Which of 11 crystals that contain aluminium has a shear modulus of 96 GPa, to within 5 GPa? Each candidate is calculated in turn with PET-OMAD-S in UPET. The candidates and their formation energy, taken from earlier calculations, are shown below.

```
candidate           formation energy (eV/atom)
Al3In2As5 (R3m)                          −0.32
Al3InP4 (I-42m)                          −0.47
AlCuTe2 (I-42d)                          −0.28
AlIn3Sb3As (Pmm2)                        −0.11
La2AlSi (Amm2)                           −0.57
Al5AsP4 (Cm)                             −0.54
Hf3VAlSi3 (Pm)                           −0.64
Sc2AlGaN4 (P4/mmm)                       −1.31
TiAl2B6 (R-3m)                           −0.38
Al7InAs3P5 (Cm)                          −0.47
Ti4AlInC2 (P-6m2)                        −0.76
```

Candidates are picked using a trend seen in earlier results for crystals that contain aluminium, where a higher formation energy mostly goes with a lower shear modulus. First, AlCuTe2 is calculated: 21 GPa. The value is below the target. The next candidate has a lower formation energy: Ti4AlInC2, at −0.76 eV/atom, which gives 93 GPa. This is the crystal that matches 96 GPa, so the search finishes here.